Which of 13 crystals that contain aluminium has a minimum direct gap of 3.7 eV, within 0.1 eV? We calculate the minimum direct gap one candidate at a time with RPBE in GPAW 26.7.0. Structural relaxation was done in a separate step with PBEsol, ahead of these calculations. The table below gives the known mean atomic mass of each candidate.

| candidate | mean atomic mass (u) |
|---|---|
| Al5GaAg6O12 (P-31m) | 43.5 |
| Ba2TaAlO6 (P4/mmm) | 57.9 |
| Al5Ga2InSb2As6 (Pm) | 67.6 |
| AlFe2BiO6 (R3) | 44.4 |
| La2ScAlO6 (Fm-3m) | 44.6 |
| AlGa5In2P8 (P3m1) | 53.3 |
| YAlN2 (C2) | 36.0 |
| AlGaIn2S6 (Cm) | 51.9 |
| AlIn2P2N (Imm2) | 55.4 |
| AlGa3O6 (R3) | 33.2 |
| AlIn2P3 (Imm2) | 58.3 |
| Al2GaSb3 (Cc) | 81.5 |
| LaAlO3 (cubic perovskite) | 42.8 |

We let earlier results for crystals that contain aluminium guide the choice. In those, the ones with a higher mean atomic mass mostly have a smaller minimum direct gap.

The search begins with AlIn2P2N, which gives 0.2 eV.

Since the result is below the target, we pick a crystal with a lower mean atomic mass, namely AlGa3O6 (33.2 u). It gives 3.6 eV.

This is close enough, so the search ends with this crystal after two runs.